The task here is to find the strain along [0001] under uniaxial stress that brings the mean nearest-neighbour distance of SiGe3 (P3m1) to 2.4085 Å, with a tolerance of 0.0008 Å. The answer comes from calculations with PET-MAD-S 1.6 using UPET 0.3.1. Calculations are available only at the following settings: -1.5, -1, -0.5 and 0 %.

Our starting point is −1.5 %, which gives 2.4067 Å. The value so far is too low. Since stretching a crystal usually moves its atoms apart, the next setting should lie on the side this indicates, so we try −0.5 %. It gives 2.4149 Å. The target lies between the results at −1.5 % and −0.5 %, so the next run is at −1 %, between the two. It gives 2.4108 Å. The results for −1.5 % and −1 % enclose the target of 2.4085 Å. These two settings are neighbours, so there is nothing in between to try, and neither result lies within the tolerance. The closest result is the one for −1.5 %, namely 2.4067 Å. On a straight line between the two, the target corresponds to roughly −1.28 %.